Biaxial strain in the (0001) plane needed to reach a target band gap in ScGa2InO6 (R3)

The task is to find the biaxial strain in the (0001) plane at which ScGa2InO6 (R3) has a band gap of 2.775 eV, to within 0.020 eV. The calculations use PBEsol in Quantum ESPRESSO. The runs were limited to -1.5, -0.75, 0, +0.75 and +1.5 %, and any answer has to be chosen from among these settings.

We begin at 0 %, where the calculation gives 2.859 eV.

Since the result is too high and a single run gives no direction, the next calculation is at +0.75 %. The result is 2.770 eV.

The value is within the tolerance, which completes the search after two runs.